The question here is which of 11 crystals that contain caesium has a maximum zone-centre phonon frequency without LO shift of 193.43 cm⁻¹, within 30.00 cm⁻¹. The maximum zone-centre phonon frequency without LO shift is calculated with PET-OMat-S in UPET, one candidate at a time. Earlier calculations give the mean nearest-neighbour distance for every candidate, as follows:

```
candidate                  mean nearest-neighbour distance (Å)
CsPbF3 (cubic perovskite)                                 2.65
CsOs2S6 (Fd-3m)                                           2.49
CsYV2O6 (P4/mmm)                                          2.10
CsAu2I3 (Cmcm)                                            3.02
Cs2SnPCl (P-6m2)                                          3.15
CsPbI2Cl (Pmmm)                                           3.29
Cs2SnI4Br2 (Imm2)                                         3.10
CsCu3S2 (C2/m)                                            2.48
CsHg4As3 (P4/mmm)                                         2.95
CsYZr2O6 (P4/mmm)                                         2.23
Cs2PdAs2 (Cmcm)                                           2.93
```

For crystals that contain caesium, earlier results suggest that the mean nearest-neighbour distance and the maximum zone-centre phonon frequency without LO shift mostly move in opposite directions: a larger mean nearest-neighbour distance tends to mean a lower maximum zone-centre phonon frequency without LO shift. I chose the candidates with this in mind. The first calculation, for Cs2PdAs2, gave 280.48 cm⁻¹. The result lies above the target. The next candidate was Cs2SnI4Br2, with a larger mean nearest-neighbour distance of 3.10 Å, and it gave 175.61 cm⁻¹. That matches the target of 193.43 cm⁻¹ within the tolerance, so this is the crystal I was looking for. It took two runs to find it.